I looked for a crystal among 10 crystals that contain gallium with a mean nearest-neighbour distance of 2.57 Å within 0.03 Å, calculating one candidate at a time with MACE-MPA-0 in MACE.

For every candidate, the mean atomic mass is known in advance:

| candidate | structure | mean atomic mass (u) |
|---|---|---|
| GaIn3Au3Sb | R3m | 141 |
| GaAlAs2 | P-3m1 | 62 |
| GaInO3 | R3c | 47 |
| CsGaS2 | C2/c | 67 |
| YSc2Ga4InN8 | I-4m2 | 43 |
| Ga4InP5 | R3m | 55 |
| Be4GaRe | F-43m | 49 |
| Li4AlGa3O8 | C2 | 24 |
| ZrGa5Co | P4/mmm | 71 |
| GaInAg2O4 | P-6m2 | 58 |

The choice of candidates rests on earlier results for crystals that contain gallium: those with a higher mean atomic mass mostly have a larger mean nearest-neighbour distance.

I started with Be4GaRe. Its mean nearest-neighbour distance comes out as 2.27 Å. Below the target. ZrGa5Co has a higher mean atomic mass, 71 u, and gives 2.56 Å. This is the crystal I was looking for, so the search ends here.